Starting from 13 films that contain gallium, candidates were calculated one by one with PBEsol in the unnamed plane-wave code to find one with an ionisation energy of 6.68 eV, within 0.07 eV.

Earlier calculations had already given the mean nearest-neighbour distance for every candidate, as shown in the following table.

```
candidate          crystal structure                     film  mean nearest-neighbour distance (Å)
GaN(10-10)                         –  14 Å, Ga at the surface                                1.902
Ga4Sb2AsP(11-20)                   –    8 Å, P at the surface                                2.449
Sc3GaIn2N6(010)                 C2/m                    9.6 Å                                2.113
Ga3In2Sb5(11-20)                 R3m                    8.9 Å                                2.689
AlGaAg2As2I2(100)                 C2                    9.2 Å                                2.495
Ga2InP3(10-10)                P6_3mc                   10.2 Å                                2.366
AlGaInAs3(110)                C222_1                   11.0 Å                                2.532
GaIn2Sb2As(100)                 Imm2                    8.8 Å                                2.582
Al3GaIn2N6(10-10)                  –   9 Å, In at the surface                                1.931
GaAlAs2(110)                   I-42d                   10.0 Å                                2.437
Ga4SbAsP2(010)                    Cm                    6.0 Å                                2.395
ScZnGaO4(11-20)                  R3m                    6.5 Å                                1.915
Ga2O3(100)                      Pbcn                    3.7 Å                                1.903
```

Among films that contain gallium, a larger mean nearest-neighbour distance mostly went with a lower ionisation energy in earlier results, and the search made use of this.

1. The first calculation, for AlGaInAs3(110), gave an ionisation energy of 4.59 eV.
2. To raise the value, a smaller mean nearest-neighbour distance was needed. Ga2O3(100), with a mean nearest-neighbour distance of 1.903 Å, came next and gave 6.67 eV.

With this, the crystal matching 6.68 eV had been found, after two runs.